## Searching crystals of space group Pnma for a wanted band gap

Target: a band gap of 0.93 eV, within 0.10 eV, among 9 crystals of space group Pnma. Calculations are PBEsol in Quantum ESPRESSO, one candidate per run. I collected the formation energy of the candidates from earlier calculations:

```
candidate,formation energy (eV/atom)
Al2SnO5,-2.440
K3LiGe4,-0.257
Na2S,-1.043
ZnSeO3,-1.109
Ni2Si,-0.610
PbCl2,-1.210
TaVIr,-0.215
Cs3LiGe4,-0.287
CuAsS,-0.185
```

Previous results for crystals of space group Pnma link a higher formation energy with a smaller band gap in most cases, and I choose the next candidate with that in mind. For K3LiGe4, the first candidate, the result is 1.13 eV. To bring the value down I chose CuAsS, whose formation energy of −0.185 eV/atom is higher. Its result is 0.00 eV. To bring the value up I chose TaVIr, whose formation energy of −0.215 eV/atom is lower. Its result is 0.00 eV. The search turns up nothing further. What I have so far, together with the rule behind the search, places the wanted formation energy between −0.257 eV/atom and −0.215 eV/atom. I have no untried candidate in that range. My closest result remains 1.13 eV, for K3LiGe4.